Which of 13 crystals of space group P-6m2 has a Fermi velocity of 7.15 ×10⁵ m/s, within 0.30 ×10⁵ m/s? Candidates are calculated one at a time with WC in SIESTA. From earlier calculations, the candidates have the following values of mean nearest-neighbour distance:

| candidate | mean nearest-neighbour distance (Å) |
|---|---|
| NbWCN | 2.0817 |
| HfNbCN | 2.1504 |
| SnBiF | 2.8601 |
| SnPF | 2.6018 |
| HfNbN2 | 2.2196 |
| Cu3Au | 2.5481 |
| ZrWN2 | 2.1088 |
| NiRu3 | 2.5747 |
| NbVCN | 2.0428 |
| Ag3Au | 2.8704 |
| HfTaN2 | 2.2129 |
| NbRuCN | 2.0442 |
| Ni2AsBr | 2.4494 |

Earlier results for crystals of space group P-6m2 indicate that those with a larger mean nearest-neighbour distance mostly have a higher Fermi velocity, and the search uses this. Starting with NbWCN, the result is 5.00 ×10⁵ m/s. The result lies below the target, so the search moves to a larger mean nearest-neighbour distance. HfNbN2, at 2.2196 Å, gives 4.70 ×10⁵ m/s. The result for HfNbN2 moved away from the target, against the rule of thumb, so mean nearest-neighbour distance is not all that counts. The search continues. To raise the result, Ni2AsBr is tried, with a larger mean nearest-neighbour distance of 2.4494 Å. It gives 3.66 ×10⁵ m/s. Against the rule of thumb, Ni2AsBr moved the result away from the target. Mean nearest-neighbour distance alone does not decide, and the search goes on. To raise the result, SnBiF is tried, with a larger mean nearest-neighbour distance of 2.8601 Å. It gives 6.96 ×10⁵ m/s. This crystal is the match, found after four runs.